# Picking one of the crystals that contain silicon by its density

We search 14 crystals that contain silicon for a density of 3.0 g/cm³, allowing 0.2 g/cm³ either way. One candidate at a time, the density is calculated with PBE in VASP.

The following table gives the known mean atomic mass for every candidate.

```
candidate         mean atomic mass (u)
Si4Se (P-6m2)                       38
TiNi3Si4 (Pmm2)                     42
Si2Ge3 (Imma)                       55
MoSi6 (Fm-3m)                       38
Si5Br2 (Pmmm)                       43
Ti5MoSi (P-6m2)                     52
Ga2SiS (P2_1)                       50
TiSiTe4 (Cmmm)                      98
Sr4TmSi (P-6m2)                     91
Si5As3 (Cm)                         46
WSi2 (Cmmm)                         80
TaSi2 (fluorite)                    79
Si2Sn5 (P-6m2)                      93
Mo3Si (I4/mmm)                      79
```

When choosing among crystals that contain silicon, it helps that a higher mean atomic mass has mostly gone with a higher density in earlier results for such crystals. We let this guide the search. Our first calculation is for Si2Ge3, with a result of 4.1 g/cm³. We are too high, which points to a crystal with a lower mean atomic mass. With 42 u, TiNi3Si4 fits, and it gives 5.4 g/cm³. TiNi3Si4 did not behave as the rule of thumb suggested: its result moved away from the target. So the mean atomic mass is not the whole story, and we keep searching. We are too high, which points to a crystal with a lower mean atomic mass. With 38 u, Si4Se fits, and it gives 3.0 g/cm³. This crystal matches the target of 3.0 g/cm³, so the search ends after three runs.